Among 15 crystals of two elements, we seek a band gap of 1.4 eV, within 0.1 eV. Each trial is one revPBE+D3(BJ) calculation in CP2K 2026.2.

From earlier calculations, the candidates have the following values of mean nearest-neighbour distance.

| candidate | mean nearest-neighbour distance (Å) |
|---|---|
| Sb8Te9 (R-3m) | 3.01 |
| HgSe (wurtzite) | 2.67 |
| ZnS (wurtzite) | 2.32 |
| KH (rock salt) | 2.81 |
| GaN (rock salt) | 2.12 |
| SrCa (Pmmm) | 3.92 |
| MgF2 (Imma) | 1.95 |
| LuB2 (P6/mmm) | 2.09 |
| GaS (P6_3/mmc) | 2.34 |
| ZnAg (CsCl type) | 2.68 |
| CdCl2 (R-3m) | 2.66 |
| In2Se3 (Imm2) | 2.58 |
| AlN (zinc blende) | 1.88 |
| AgTe3 (Im-3m) | 3.01 |
| AlSb (rock salt) | 2.82 |

Guide: in earlier results for crystals of two elements, the band gap is mostly smaller where the mean nearest-neighbour distance is larger.

The first candidate is Sb8Te9, with a band gap of 0.0 eV. This is too low, so a crystal with a smaller mean nearest-neighbour distance comes next: HgSe, with a mean nearest-neighbour distance of 2.67 Å. It gives 0.0 eV. Too low, so the next pick has a smaller mean nearest-neighbour distance: ZnS, 2.32 Å, giving 2.3 eV. This is too high, so a crystal with a larger mean nearest-neighbour distance comes next: In2Se3, with a mean nearest-neighbour distance of 2.58 Å. It gives 0.2 eV. By a straight line through the last two points, the target needs a mean nearest-neighbour distance near 2.43 Å. GaS, with 2.34 Å, is closest among the rest and yields 1.4 eV. This crystal meets the tolerance and ends the search.